The target is a density of 12.50 g/cm³ for Ta3NbC4 (Cmmm), with a tolerance of 0.02 g/cm³. The setting varied is the strain along [001] under uniaxial stress. Each run uses PBE in VASP. Calculations are available only at -3, -1.5, 0, +1.5 and +3 %.

The search starts at 0 %. The result is 12.63 g/cm³. A result that is too high calls for a change of setting. The change is chosen because stretching a crystal usually lowers its density. +3 % is taken next. It yields 12.44 g/cm³. A linear estimate from the last two runs puts the target near +2.1 %. The closest setting that can be used is +1.5 %. The run there gives 12.53 g/cm³. No setting meets the tolerance. The target of 12.50 g/cm³ falls between the results for +1.5 % and +3 %. These two settings are neighbours. +1.5 % comes closest, at 12.53 g/cm³. Linear interpolation puts the target at about +2.0 %.